Calculations with PBE+D3(BJ) in the unnamed code were used to find the biaxial strain in the (0001) plane giving Al2GaIn9Te3Se9 (P31m) a minimum direct gap of 0.69 eV, within 0.03 eV. Runs were possible only at the following settings: -1, 0, +1 and +2 %.

The search began at 0 %, which gave 0.52 eV. The result fell short of the target, but a single run gave no direction. A second run at +1 % gave 0.35 eV. The last two runs, joined by a straight line, met the target near −1.0 %. The next run used −1 %, as near as was available, and gave 0.70 eV. The result fell within the tolerance, and no further runs were needed.